The question here is at which biaxial strain in the (0001) plane the density of BaMg2Sb2 (P-3m1) reaches 4.567 g/cm³, within 0.010 g/cm³. I answered it with PBEsol calculations in GPAW 26.7.0. Only a fixed set of settings could be run, namely -1.6, -0.8, 0, +0.8 and +1.6 %.

At +1.6 %, the first calculation yielded 4.422 g/cm³. It is known that stretching a crystal usually lowers its density. Because the current value was too low, this pointed to +0.8 % as the next setting, and the run there gave 4.468 g/cm³. A straight line through the last two runs reaches the target at about -0.92 %. The nearest available setting is -0.8 %, and it gave 4.564 g/cm³. Since this value lies within the tolerance, no further runs were needed, and the search took three runs in total.